At what biaxial strain in the (001) plane does Fe3Ni (C2/m) attain a maximum atomic spin moment of 2.495 μB, to within 0.010 μB? Calculations with TM in VASP 6.6.1 are used to answer this. The crystal structures used in these calculations had previously been relaxed with PBEsol. Calculations are available only at the following settings: -1.6, -0.8, 0, +0.8 and +1.6 %.

The initial setting is 0 %. This gives 2.580 μB. The value is too high. Since one run alone does not indicate the direction, a further calculation is performed at +1.6 %. It yields 2.647 μB. A linear estimate from the last two runs places the target near -2.03 %. The closest setting available is -1.6 %, which yields 2.378 μB. With the target bracketed by the runs at -1.6 % and 0 %, the calculation is repeated at -0.8 %, which lies in between, and gives 2.495 μB. The result lies within the tolerance, so the search is concluded.